## Matching a wanted bulk modulus within crystals of space group Cm that contain antimony

There are 13 candidates, all crystals of space group Cm that contain antimony. The goal is a bulk modulus of 56 GPa, with a tolerance of 1 GPa. Calculations use PET-OMat-S in UPET, one crystal at a time. Each candidate has a volume per atom from earlier calculations. These are listed below.

| candidate | volume per atom (Å³) |
|---|---|
| Al5GaSb4P2 | 26.784 |
| TaNbSb2As2 | 20.766 |
| AlIn3Bi2Sb2 | 36.559 |
| Al5In3Sb8 | 32.417 |
| Al3In3Sb4P2 | 29.650 |
| Sb4Te5Se | 34.441 |
| Al5Sb2As2P | 25.404 |
| Al2Ga2SbAs3 | 25.125 |
| In6SbAs4P | 30.176 |
| AlGa3InSb4As | 29.789 |
| Y2Sc3InSb6 | 27.803 |
| AlIn6Sb2As5 | 30.500 |
| In4SbAsP2 | 29.644 |

For crystals of space group Cm that contain antimony, volume per atom and bulk modulus tend to move in opposite directions. Earlier results show a larger volume per atom mostly paired with a lower bulk modulus. This steers the choice.

Candidate one is Al2Ga2SbAs3. Result: 58 GPa. The result is too high. Next is Al5Sb2As2P, with a larger volume per atom (25.404 Å³). It gives 61 GPa. Against expectation, Al5Sb2As2P moved the result away from the target. The volume per atom does not explain everything. Since the value is above the target, a candidate with a larger volume per atom is chosen: Al5GaSb4P2, at 26.784 Å³. Its result is 56 GPa. This crystal fits the requirement. No further candidates are needed.